We look for the pressure that brings the minimum direct gap of K4CdAs2 (R-3m) to 1.717 eV, within 0.030 eV, calculating each setting with HSE06@PBE in GPAW 26.7.0. Before these calculations, the structures were relaxed with r2SCAN. Only the settings 0, 2, 4 and 6 GPa are available, so the search is limited to these values.

The search opens with a run at 0 GPa, which gives 1.284 eV. The value from the first run, made at the extreme setting, is too low. With only one direction left, we take 2 GPa next. The result is 1.522 eV.

A straight line through the last two runs reaches the target at about 3.6 GPa. The nearest available setting is 4 GPa, which gives 1.703 eV. That is within the tolerance, and the search ends after three runs.

The table below lists all runs described above, in the order in which they were made.

```
pressure (GPa)  minimum direct gap (eV)
0                                 1.284
2                                 1.522
4                                 1.703
```